Runs with r2SCAN+rVV10 in VASP search for the biaxial strain in the (100) plane that brings the effective hole mass of Mo4Se3S5 (Cm) to 0.880 mₑ, within 0.010 mₑ. Structures come from an earlier relaxation with r2SCAN+D3(BJ). The available settings are -3.6, -2.4, -1.2 and 0 %, and nothing in between can be run.

Run one: 0 %, giving 0.803 mₑ. Already at an end of the range, the first run gave a value that is too low. That leaves settings on one side only. Next is −2.4 %, which gives 0.964 mₑ. A straight line through the last two runs reaches the target near −1.1 %. The nearest available setting is −1.2 %, which gives 0.875 mₑ. Here the search ends, since the result is within the tolerance.